The target is a strain normal to the plane of 1.483 % for NbWO5 (Amm2), within 0.200 %, and the setting to be found is the biaxial strain in the (001) plane. All runs use PBEsol in VASP. Runs are possible at -2.4, -1.2, +1.2 and +2.4 % and at no other setting.

The first run, at −1.2 %, gives 1.070 %. With the result too low, the choice of the next setting follows from the fact that a crystal that is stretched in a plane usually gets thinner across it. Running −2.4 % gives 2.112 %. The target of 1.483 % falls between the results of neighbouring settings −2.4 % and −1.2 %. Neither of these is within the tolerance, and there is no setting in between, so the search stops here. The closer of the two is −1.2 %, with 1.070 %. On a straight line between the two results, 1.483 % would be reached at about −1.7 %.